I searched 12 crystals of space group P4/mmm for one with a maximum zone-centre phonon frequency without LO shift of 117.79 cm⁻¹, allowing 10.00 cm⁻¹ either way. The maximum zone-centre phonon frequency without LO shift of each candidate came from a separate PET-OMat-S calculation in UPET. Before starting, we already had the mean atomic mass for all candidates, given in the following table.

```
candidate  mean atomic mass (u)
InNiCu2                    75.2
NbCo2Ru                    78.0
CsMg4P3                    40.4
MnFeNi2                    57.0
TaNbCN                     75.0
InSb                      118.3
Al3Ni2Ru                   49.9
Fe3Ni2Pt                   80.0
RbTlSn2I6                 128.9
Al3Rh                      46.0
TiGa2Ag                    73.8
CoCuSn4                    99.6
```

Earlier results for crystals of space group P4/mmm show that those with a higher mean atomic mass mostly have a lower maximum zone-centre phonon frequency without LO shift. That gives a sensible way to choose which candidate to try.

The search begins with TaNbCN. Its maximum zone-centre phonon frequency without LO shift is 555.74 cm⁻¹. The value is too high. Going to a higher mean atomic mass leads to RbTlSn2I6 at 128.9 u, which gives 111.46 cm⁻¹. This is close enough to the target of 117.79 cm⁻¹, so the search ends here, after two runs.